Which thickness of a film with (100) faces brings VO2 (rutile) to the wanted mean nearest-neighbour distance

To find the thickness of a film with (100) faces at which the mean nearest-neighbour distance of VO2 (rutile) comes to 1.829 Å (within 0.001 Å), I did a series of PBEsol calculations with VASP. The setup allows runs at 4.5, 6.8, 9.1 and 11.3 Å, but not at any other setting.

The run at 6.8 Å came first, with 1.826 Å.

It came out too low. To find out which way to go, I ran 9.1 Å as well and got 1.829 Å. The target is met at 9.1 Å, with 1.829 Å, and the search took two runs.